We're searching for the biaxial strain in the (0001) plane that gives InBP2 (R3m) a strain normal to the plane of 0.993 %, plus or minus 0.090 %, by running PBE in VASP at several settings. Runs exist for -2, -1, +1 and +2 %. Those are the only settings we can pick from.

We start at -1 % and get 0.458 %.

The current value is too low. It is known that a crystal that is stretched in a plane usually gets thinner across it. Following that, the next setting is -2 %, with a result of 0.987 %. That is within the tolerance, so the search ends here, after two runs.